Matching a desired effective electron mass within single layers

Calculations with GLLB-SC in GPAW 26.7.0 were performed for one candidate at a time, in order to identify among 15 single layers one whose effective electron mass is 0.668 mₑ, within 0.050 mₑ. Prior to these calculations, the structures were relaxed with rev-vdW-DF2.

The candidates are listed below together with their minimum direct gap, as determined in earlier calculations.

```
candidate,minimum direct gap (eV)
WS2,2.5
BAs,1.4
Mo2SeS3,2.3
PdSeO3,2.4
MoS2,2.4
MoSe2,2.1
Sn2BiSb3Te8,1.3
ZnSnS2,3.3
GeSnBi4Te8,1.6
MoO3,4.1
MgSnO2,3.8
In2BrCl,4.1
Sn2SeS,1.9
GeSiO3,7.5
Si3H,2.1
```

In the search, use was made of the tendency, seen in earlier results for single layers, of a larger minimum direct gap to go mostly with a larger effective electron mass.

The search was begun with Si3H, for which 0.222 mₑ was obtained.

This result is too low, so a candidate with a larger minimum direct gap was taken next: ZnSnS2, with a minimum direct gap of 3.3 eV. It gave 0.613 mₑ.

By a linear estimate from the two latest results, the target corresponds to a minimum direct gap of about 3.5 eV. The closest remaining candidate, MgSnO2 at 3.8 eV, yielded 0.688 mₑ.

With this, the sought crystal was found after three runs in total.